# Finding the pressure that gives HfSn3O8 (I-42m) a wanted band gap

At which pressure does the band gap of HfSn3O8 (I-42m) reach 1.985 eV, within 0.020 eV? To answer this, calculations with PBEsol in VASP are run at several settings. In answering it, we can draw only on calculations at 0, 2.5, 5, 7.5 and 10 GPa, the settings at which runs are possible.

Starting at 0 GPa, we obtain 1.767 eV.
With the first setting at the end of the range giving a value that is too low, there is only one direction left in which to look. The search therefore continues with 2.5 GPa, which yields 1.848 eV.
A straight line through the last two runs reaches the target at about 6.7 GPa. The nearest available setting is 7.5 GPa, and there the result is 1.998 eV.
That is within the tolerance around the target of 1.985 eV, which brings the search to an end.